For Sc2SiGeO7 (Cm), the question is which pressure yields a mean nearest-neighbour distance of 1.747 Å within 0.002 Å. Calculations with PBE, carried out in ABINIT, provide the answer. Calculations are available only at the following settings: 0, 4, 8 and 12 GPa.

At 0 GPa, the initial run returns 1.762 Å. The current value is too high, and the physics offers a clear guide here: pressure usually brings the atoms closer together. Following this, the search turns to 4 GPa, where the value is 1.753 Å. A linear estimate from the last two results places the target near 6.7 GPa. We therefore run at 8 GPa, the closest available setting, and obtain 1.744 Å. It is not possible to reach 1.747 Å within the tolerance with the available settings. The two neighbouring settings 4 GPa and 8 GPa give results on either side of it, the closer being 8 GPa at 1.744 Å. Taking a straight line between them, the target would correspond to about 6.7 GPa.